**A target mean nearest-neighbour distance among crystals of two elements**

Using PET-OMat-S in UPET, we calculate the mean nearest-neighbour distance of 11 crystals of two elements one at a time until one reaches 2.394 Å, within 0.030 Å. The mean atomic mass is already known for every candidate and is listed below:

| candidate | mean atomic mass (u) |
|---|---|
| Ta2Nb3 (R-3m) | 128 |
| Fe3Ni5 (P2/m) | 58 |
| LaRu2 (cubic Laves) | 114 |
| PbO2 (Pnnm) | 80 |
| FeNi (Pmma) | 57 |
| Si5Ge (Imm2) | 36 |
| Ni2Ag3 (C2/m) | 88 |
| MnPd4 (I4/mmm) | 96 |
| SnTe2 (Fd-3m) | 125 |
| Si2C (I4_1/amd) | 23 |
| Ta6C5 (C2/m) | 104 |

Earlier results for crystals of two elements show that those with a higher mean atomic mass mostly have a larger mean nearest-neighbour distance, and we use this to guide the choice of the next candidate.

1. The first candidate is SnTe2, whose mean nearest-neighbour distance comes out at 2.992 Å.
2. The value is too high. A lower mean atomic mass should help, so we take FeNi, whose mean atomic mass is 57 u, and obtain 2.494 Å.
3. On a straight line through the last two points, the target corresponds to a mean atomic mass of about 43 u. We therefore take Si5Ge, whose mean atomic mass of 36 u is the closest left, and obtain 2.373 Å.

This crystal satisfies the target of 2.394 Å, which ends the search.